Which of 12 crystals of space group Pm has a Young's modulus of 116.9 GPa, within 6.0 GPa? The Young's modulus is calculated with MACE-MPA-0 in MACE for one candidate at a time. Earlier calculations provide the volume per atom for all candidates. These values are collected below.

| candidate | volume per atom (Å³) |
|---|---|
| CoPdSiGe | 13.966 |
| Zr4PtSi3 | 18.336 |
| CaHfTiPbO6 | 13.447 |
| Al2In2CdHgO8 | 12.821 |
| CdSiH2O4 | 8.617 |
| NiPd2PtGe4 | 15.871 |
| HfTi2TaO8 | 11.652 |
| Zn4TeSe2S | 24.199 |
| ZrTiMoN3 | 10.796 |
| ZnCdSn2O4 | 16.355 |
| Ni2PdRuGe4 | 14.867 |
| Ni3Pt3Si2Ge | 13.434 |

Among crystals of space group Pm, a larger volume per atom mostly goes with a smaller value of Young's modulus, according to earlier results. The search makes use of this.

For ZnCdSn2O4, the first candidate, the calculation gives 41.7 GPa. The result lies below the target. The search therefore moves to HfTi2TaO8, whose volume per atom is smaller at 11.652 Å³, and obtains 205.9 GPa. From a linear estimate, the target corresponds to a volume per atom of about 14.201 Å³. The search continues with CoPdSiGe, whose volume per atom of 13.966 Å³ is nearest, and obtains 161.8 GPa. A straight line through the last two results places the target at a volume per atom of about 16.322 Å³. Of the remaining candidates, NiPd2PtGe4 comes closest with 15.871 Å³, and it gives 118.5 GPa. This crystal matches the target 116.9 GPa, so the search stops here after four runs.